Among 14 crystals that contain indium, the one with a formation energy of -0.27 eV/atom, within 0.06 eV/atom, was sought by calculating one candidate after another with PET-MAD-S 1.6+D3(BJ) in UPET. Previous calculations supply the mean nearest-neighbour distance for all candidates, listed in the table that follows.

| candidate | structure | mean nearest-neighbour distance (Å) |
|---|---|---|
| Al2InAsP2 | P3m1 | 2.39 |
| Al4In3As2P5 | Cm | 2.42 |
| AlGaIn4Sb2As4 | C2 | 2.59 |
| BeIn2P2S | P-6m2 | 2.33 |
| Sc2AlIn3N6 | Cm | 2.02 |
| InAlN2 | Pna2_1 | 1.95 |
| Al2InF9 | P4/mmm | 1.86 |
| Ga2InP3 | P3m1 | 2.39 |
| Ga2In2TeSe3 | P3m1 | 2.60 |
| Sc2In2Sb3F3 | C2 | 2.42 |
| Al5InP6 | C222 | 2.37 |
| Y2ScInN4 | I-4m2 | 2.31 |
| Al2In2AsN3 | Cm | 2.02 |
| In3SbAsP | Cm | 2.61 |

Among crystals that contain indium, a larger mean nearest-neighbour distance has mostly gone along with a higher formation energy in earlier results, which served as a guide in this search.

The first calculation, for Sc2In2Sb3F3, gives a formation energy of -1.70 eV/atom. As the result falls short of the target, In3SbAsP, with a larger mean nearest-neighbour distance of 2.61 Å, is calculated next and gives -0.29 eV/atom. This crystal meets the target within the tolerance and ends the search.